Finding a crystal with a given longitudinal speed of sound among crystals of space group P4/mmm

We seek a crystal among 11 crystals of space group P4/mmm with a longitudinal speed of sound of 6.4 km/s, within 0.1 km/s. The longitudinal speed of sound is computed for one candidate at a time. The calculations use PET-OMat-S in UPET.

For every candidate, the mean atomic mass is already known. It is listed below.

```
candidate  mean atomic mass (u)
HgSnTeS                   119.7
TiVN2                      31.7
Ta2SiN                    101.0
Mn2Fe5Co3                  56.6
MnAlRu6                    86.0
TaAl2Co                    73.5
Zr2NiAg                    87.3
FeNiSi4                    37.8
TiCo6W                     73.2
Al5Fe3                     37.8
NaLaSn2S6                  59.2
```

Earlier results for crystals of space group P4/mmm show a pattern. Those with a higher mean atomic mass mostly have a lower longitudinal speed of sound. This guides the choice.

First candidate: Mn2Fe5Co3, with a longitudinal speed of sound of 5.9 km/s. This is too low. So a crystal with a lower mean atomic mass comes next. That is FeNiSi4, with a mean atomic mass of 37.8 u. It gives 6.4 km/s. The result meets 6.4 km/s. So this crystal is the answer.